Target: a film height of 6.517 Å for Sc2TeSe2 (single layer), within 0.009 Å. The biaxial strain in its plane is varied in PBE runs with CP2K 2026.2. Settings are limited to -1.5, -0.75, 0, +0.75 and +1.5 %.

Starting at 0 % gives 6.478 Å. Too low. One run gives no direction, so the second is at -1.5 %, giving 6.563 Å. A straight line through the last two runs reaches the target at about -0.69 %. The nearest available setting, -0.75 %, gives 6.521 Å. The result is within tolerance, which ends the search after three runs.